The question is this. At what strain along [110] under uniaxial stress does the density of MnIr (P4/mmm) reach 17.01 g/cm³, within 0.02 g/cm³? We answer it with LDA calculations in VASP 6.6.1. Calculations can be run at -3, -1.5, 0, +1.5 and +3 %, and at no other setting.

A first calculation at 0 % gives 16.84 g/cm³. The result so far is too low. Physics gives a guide here: stretching a crystal usually lowers its density. Following it, we choose −1.5 % and obtain 16.93 g/cm³. Fit a straight line to the last two points. It meets the target at about −2.8 %. So the next run is at −3 %, the nearest setting, and gives 17.02 g/cm³. The result falls within the tolerance. No further runs are needed.